# Finding a crystal with a given longitudinal speed of sound among crystals with the cubic Laves structure

Question: which of 12 crystals with the cubic Laves structure has a longitudinal speed of sound of 4.70 km/s, within 0.08 km/s? The longitudinal speed of sound is calculated for one candidate at a time with MACE-MPA-0 in MACE 0.3.16. The mean atomic mass is already known for each candidate:

```
candidate  mean atomic mass (u)
ZrZn2                      74.0
SrAl2                      47.2
TiZn2                      59.5
YAl2                       47.6
TaFe2                      97.5
HfZn2                     103.1
CsP2                       65.0
TiNi2                      55.1
NbZn2                      74.6
ScAl2                      33.0
KAs2                       63.0
Co2Mo                      71.3
```

Among crystals with the cubic Laves structure, those with a higher mean atomic mass have mostly had a lower longitudinal speed of sound in earlier results. The choice follows this trend.

Starting with TiNi2, the longitudinal speed of sound comes out as 6.28 km/s. The result is too high. The next candidate is NbZn2, with a higher mean atomic mass of 74.6 u. It gives 5.46 km/s. A straight line through the last two results puts the target at a mean atomic mass of about 92.7 u. Nearest among those left: TaFe2 (97.5 u), giving 4.78 km/s. This crystal is the one sought. Search complete.